# Screening crystals that contain tantalum by density

Among 14 crystals that contain tantalum, one with a density of 10.3 g/cm³ is sought. The tolerance is 0.2 g/cm³. Candidates are calculated one after the other with SevenNet-l3i5 in SevenNet 0.13.0.

For all candidates, the mean atomic mass is known in advance. The values follow.

| candidate | structure | mean atomic mass (u) |
|---|---|---|
| Li5Ta4O8 | F-43m | 52.15 |
| Ba2ScTaO6 | Fm-3m | 59.66 |
| TaNb3Sb2As2 | Pmm2 | 106.63 |
| Ba2TaFeO6 | P4/mmm | 60.74 |
| TaIn6Mo | P4/mmm | 120.73 |
| TaCoSi | half-Heusler | 89.32 |
| TaBrO2 | P4/mmm | 73.21 |
| Ti6TaWC8 | P2/m | 46.75 |
| RbLiTa2O6 | R3m | 55.03 |
| Ta3Si2Ge4 | C222 | 98.84 |
| TiTaMo6 | P4/mmm | 100.56 |
| TaCrRu2N4 | P3m1 | 61.39 |
| Ba3Hf2TaO9 | P4/mmm | 72.93 |
| SrLi2TaNbO7 | Cmmm | 40.61 |

Earlier results for crystals that contain tantalum show a trend. Those with a higher mean atomic mass mostly have a higher density. This guides the choice. The rule applies only to crystals that contain tantalum.

The opening candidate is Ti6TaWC8, with a result of 7.5 g/cm³.

The result is below the target. So a crystal with a higher mean atomic mass comes next: TaCoSi, at 89.32 u. It yields 9.8 g/cm³.

Drawn straight through the last two results, the line meets the target near 98.57 u in mean atomic mass. Ta3Si2Ge4 comes nearest of the rest, at 98.84 u. The value is 10.3 g/cm³.

That is the crystal looked for. No further candidates are needed.